Search for a given change in volume per atom among point defects in crystals that contain sulfur

Among 8 point defects in crystals that contain sulfur, one is sought whose change in volume per atom equals -2.5 %, to within 0.2 %. Candidates are calculated one after another with MACE-MPA-0, using MACE. The table below lists the distance to the site's neighbours of every candidate, taken from earlier calculations.

| candidate | crystal structure | defect | mean distance to neighbours (Å) |
|---|---|---|---|
| Na3SbSeS3 | R3m | Sn-doped, cell of 32 atoms | 2.46 |
| ZnCd3Se2S2 | Pm | In-doped, cell of 32 atoms | 2.58 |
| Zn2Cd2SeS3 | P3m1 | Br-doped, cell of 32 atoms | 2.81 |
| Ni2SeS | P-6m2 | P-doped, cell of 36 atoms | 2.29 |
| Cu2SiS3 | Cc | 25% V | 2.28 |
| ThSiS | I4/mmm | Al-doped, cell of 30 atoms | 2.94 |
| MgCdS2 | R3m | As-doped, cell of 28 atoms | 2.59 |
| AgSbS | Pnma | N-doped, cell of 24 atoms | 2.17 |

Among point defects in crystals that contain sulfur, previous calculations indicate that a larger distance to the site's neighbours generally accompanies a larger change in volume per atom. The search is directed accordingly.

The search begins with As-doped MgCdS2, for which the calculation gives 1.9 %. The value lies above the target. The next candidate is therefore N-doped AgSbS, with a smaller distance to the site's neighbours of 2.17 Å, and its calculation yields -3.0 %. Joining the last two results by a straight line indicates a distance to the site's neighbours of roughly 2.21 Å for the target. The nearest remaining candidate is Cu2SiS3 with 25% V (2.28 Å), which gives 1.4 %. The search ended without a match. The results obtained and the rule that guided the search indicate that the sought crystal would have a distance to the site's neighbours between 2.17 Å and 2.28 Å, yet none of the remaining candidates falls within that range. The closest result was that of N-doped AgSbS, at -3.0 %.